**Finding a crystal with a given maximum zone-centre phonon frequency without LO shift among crystals of four elements**

The goal is a maximum zone-centre phonon frequency without LO shift of 262.0 cm⁻¹, within 20.0 cm⁻¹, among 13 crystals of four elements. Each candidate is calculated in turn, using AM05 in SIESTA. The table below lists the mean nearest-neighbour distance for each candidate, as known from earlier calculations.

| candidate | structure | mean nearest-neighbour distance (Å) |
|---|---|---|
| Sc2GaInS6 | P-3m1 | 2.52 |
| GaBSbAs | P3m1 | 2.27 |
| InBSbAs | Pmm2 | 2.29 |
| Ba2YNbO6 | Fm-3m | 2.22 |
| Mg3HgSe2S2 | Cmm2 | 2.51 |
| GaTlAsP | Pmm2 | 2.49 |
| SrCaSn2O6 | P4/mmm | 2.20 |
| Ag2SnBr4Cl2 | I4/mmm | 2.74 |
| Zn5TeSe2S2 | I-4m2 | 2.43 |
| Cd2NiAuPb2 | F222 | 2.83 |
| KMgScN2 | P-4m2 | 2.30 |
| Zr2TiNbN4 | Pmmm | 2.20 |
| CdSnPb2Se4 | R3m | 2.97 |

Among crystals of four elements, a larger mean nearest-neighbour distance has mostly gone with a lower maximum zone-centre phonon frequency without LO shift in earlier results, and the search uses this as a guide.

1. Starting from GaBSbAs, the calculated maximum zone-centre phonon frequency without LO shift is 709.1 cm⁻¹.
2. With the result too high, we turn to Cd2NiAuPb2, which has a larger mean nearest-neighbour distance (2.83 Å). Result: 203.3 cm⁻¹.
3. A linear estimate based on the last two results gives a mean nearest-neighbour distance of about 2.77 Å. Of the remaining crystals, Ag2SnBr4Cl2 is closest at 2.74 Å, and its result is 322.5 cm⁻¹.

In short, no crystal was found for the target of 262.0 cm⁻¹ after three runs. Judging by the results and the search rule, the mean nearest-neighbour distance should lie between 2.74 Å and 2.83 Å, and no candidate left untried lies there. The closest so far is Cd2NiAuPb2's 203.3 cm⁻¹.